The biaxial strain in the (001) plane at which B2AsN (P-4m2) reaches a given mean nearest-neighbour distance

Question: at which biaxial strain in the (001) plane does the mean nearest-neighbour distance of B2AsN (P-4m2) reach 1.773 Å, within 0.002 Å? Calculations with r2SCAN in GPAW 26.7.0 answer it. The calculations can be done at -2, -1, 0, +1 and +2 % and at no other setting.

At +1 %, the first run gives 1.794 Å.

Because stretching a crystal usually moves its atoms apart and the current value is too high, the next setting to try is -1 %. This yields 1.772 Å.

This meets the target: -1 %, with 1.772 Å. It took two runs.